For Si2GeN4 (P2_1/m), we look for the strain along [001] under uniaxial stress at which the band gap comes to 3.616 eV, allowing a deviation of 0.005 eV. Each run uses PBE in CP2K. Calculations are available only at the following settings: -0.5, 0, +0.5 and +1 %.

We begin at 0 % and obtain 3.654 eV. So far the value is above the target. A second point at +1 % gives 3.577 eV. Next, a straight line through the two latest points suggests about +0.49 %. The nearest available choice, +0.5 %, yields 3.618 eV. We have reached the target of 3.616 eV within the tolerance, so we stop.